Effective hole mass across crystals that contain phosphorus: finding a suitable candidate

This search covers 12 crystals that contain phosphorus. The goal is an effective hole mass of 0.57 mₑ within 0.02 mₑ, and candidates are calculated one after another using rSCAN in VASP.

Earlier calculations give the following values of minimum direct gap for the candidates:

| candidate | structure | minimum direct gap (eV) |
|---|---|---|
| GaBP2 | P-4m2 | 1.0 |
| InP | zinc blende | 1.0 |
| Ga4As3P | Amm2 | 1.2 |
| Al3As2P | P3m1 | 2.7 |
| Ag6SbPS6 | R3 | 1.9 |
| AlGa2P3 | Imm2 | 2.3 |
| Ag6BiPS6 | R3 | 1.9 |
| Al2GaInP4 | R3m | 1.7 |
| Ga4As3P | Cm | 1.2 |
| In3As2P | P3m1 | 0.3 |
| Ag6AsPS6 | R3 | 1.9 |
| In4AsP3 | Cm | 0.8 |

For crystals that contain phosphorus, previous results indicate that the effective hole mass mostly rises with the minimum direct gap: a larger minimum direct gap tends to mean a larger effective hole mass. The choice of candidate follows this trend.

We start with GaBP2. It gives 0.24 mₑ.

Too low. We move to a crystal with a larger minimum direct gap, namely Ag6SbPS6 (1.9 eV), which gives 0.57 mₑ.

This crystal meets the target of 0.57 mₑ within the tolerance, so it is the one we were looking for, found after two runs.